Biaxial strain in the (001) plane required for a target in-plane stress in Ga2InBi2P (I-4m2)

The biaxial strain in the (001) plane at which Ga2InBi2P (I-4m2) has an in-plane stress of 1.030 GPa (tolerance 0.200 GPa) is determined from a series of PBEsol calculations with VASP 6.6.1. Calculations are available only at -3, -1.5, +1.5 and +3 %.

At +3 %, the calculation yields 1.717 GPa.

It is known that more stretching needs more tensile stress. As the value so far is too high, the search continued with +1.5 %. The result was 0.908 GPa.

This is within the tolerance of the target, and the search ends.